**Controlling the lattice parameter b of TaNbP2 (Pc) with the share of P replaced by Si: a worked exercise**

The task is to find the share of P replaced by Si that brings the lattice parameter b of TaNbP2 (Pc) to 4.7308 Å, within 0.0020 Å. Each run is a calculation with PET-MAD-S 1.6 in UPET 0.3.1. The allowed settings are 0, 6.25, 12.5 and 25 %, and no others.

The first run is at 0 %. It gives 4.7190 Å. A first result below the target at the outermost setting leaves only one direction open. The search therefore turns to 6.25 % and finds 4.7294 Å. The result agrees with the target 4.7308 Å within the tolerance. We stop after two runs.